Among 13 crystals that contain cobalt, we look for one whose density comes to 14.105 g/cm³ within 0.200 g/cm³, calculating the density with SevenNet-0 in SevenNet for one candidate after another. What is known in advance is the mean atomic mass of each candidate, set out below.

| candidate | structure | mean atomic mass (u) |
|---|---|---|
| MnCo | WC type | 57 |
| LaCo2B2 | I4/mmm | 56 |
| CoNi2Rh3 | R32 | 81 |
| Al2CoIr | Heusler | 76 |
| NbAlCo2 | P4/mmm | 59 |
| Ga5Co2Ru3 | R-3m | 77 |
| CoF2 | P4_2/mnm | 32 |
| Fe5CoNiPt | P4/mmm | 74 |
| Al5Co2Ru3 | P2/m | 56 |
| VFeCoSi | F-43m | 48 |
| Mn5CoSi6 | Immm | 42 |
| CoPdPt | P3m1 | 120 |
| CoNiGe2 | Pmc2_1 | 66 |

Among crystals that contain cobalt, a higher mean atomic mass has mostly gone together with a higher density in earlier results. The search makes use of this tendency.

1. The search starts with Ga5Co2Ru3, and the result is 9.623 g/cm³.
2. This is too low, so a crystal with a higher mean atomic mass comes next: CoPdPt, whose mean atomic mass is 120 u. It gives 14.145 g/cm³.

That agrees with 14.105 g/cm³ within the tolerance, so this crystal is the one we were looking for.